Calculations with PET-MAD-S 1.6 in UPET determine at which share of Cd replaced by Mg the Young's modulus of CdO (rock salt) reaches 161.4 GPa within 7.0 GPa. The accessible settings are limited to 0, 25, 50, 75 and 100 %.

A first run at 0 % gives 146.2 GPa.

The first run used an extreme setting and gave a value below the target, so only settings on one side remain. The next is 50 %, which gives 190.6 GPa.

A linear estimate from the last two runs puts the target at about 17 %. The nearest setting available is 25 %, which gives 163.0 GPa.

The target of 161.4 GPa is thus met within tolerance, after three runs.

All runs described above are listed below in the order in which they were performed.

```
share replaced (%)  Young's modulus (GPa)
0                                   146.2
50                                  190.6
25                                  163.0
```